Among 12 films that contain arsenic, the workflow searches for one with an ionisation energy of 5.721 eV within 0.020 eV. The ionisation energy is obtained from PBEsol calculations in Quantum ESPRESSO, one candidate at a time.

Before the search begins, the band gap of each candidate is taken from earlier calculations and listed in the table that follows.

```
candidate            crystal structure                     film  band gap (eV)
AlIn2SbAs2(11-20)                 P3m1                    6.5 Å          0.376
Ga2AsP(110)                          –    8 Å, P at the surface          1.060
Al3Ga2As5(11-20)                   R3m                    6.0 Å          0.192
Ga3AsP2(100)                     I-4m2                    7.8 Å          0.986
Al4InAs3P2(11-20)                  R3m                    8.0 Å          1.125
AlAs(110)                            –  14 Å, As at the surface          0.734
Al5As4P(11-20)                     R3m                    4.0 Å          1.909
Ga5As3P2(010)                       Cm                    7.9 Å          0.983
Ga2In3Sb2As3(11-20)                R3m                    6.5 Å          0.205
AlGa2As2P(100)                   I-4m2                    7.9 Å          1.000
AlGa3As2P2(11-20)                  R3m                    7.9 Å          1.043
Ga3As2P(100)                     I-4m2                    4.0 Å          1.486
```

For films that contain arsenic, earlier results indicate that the ionisation energy is mostly higher where the band gap is larger. The search uses this to decide which candidate to try. Starting with Ga2AsP(110), the calculated ionisation energy is 5.236 eV. The result is below the target. The search therefore moves to a crystal with a larger band gap, Al5As4P(11-20) (1.909 eV), which gives 5.722 eV. That meets the target of 5.721 eV within the tolerance, and the search stops after two runs.